Which of 11 crystals that contain carbon has a band gap of 5.2 eV, within 0.2 eV? The band gap is calculated for one candidate at a time, with r2SCAN0 in VASP 6.6.1. The structures used here come from an earlier relaxation with PBEsol.

Each candidate is listed here with its mean atomic mass, which needs no new calculation.

| candidate | mean atomic mass (u) |
|---|---|
| HfC (zinc blende) | 95.3 |
| Ge2SnC3 (P3m1) | 50.0 |
| TiSiC2 (R3m) | 25.0 |
| TiC (zinc blende) | 29.9 |
| ZrSiC2 (R3m) | 35.8 |
| Ca2CdC3N6 (C2/m) | 26.1 |
| CaCN2 (R-3m) | 20.0 |
| TiCO4 (F-43m) | 20.6 |
| TiSi3C4 (P3m1) | 22.5 |
| SnC (zinc blende) | 65.4 |
| CuCSN (P6_3mc) | 30.4 |

Earlier results for crystals that contain carbon show that those with a higher mean atomic mass mostly have a smaller band gap. This guides the choice of candidates.

Calculating Ge2SnC3 first gives a band gap of 2.9 eV. To bring the value up, the search moves to a lower mean atomic mass. With 20.0 u, CaCN2 is chosen, and it gives 5.8 eV. A linear estimate from the last two results places the target near a mean atomic mass of 26.2 u. The closest remaining candidate is Ca2CdC3N6 (26.1 u), which yields 5.2 eV. The search is complete. The 5.2 eV found for Ca2CdC3N6 lies within the tolerance.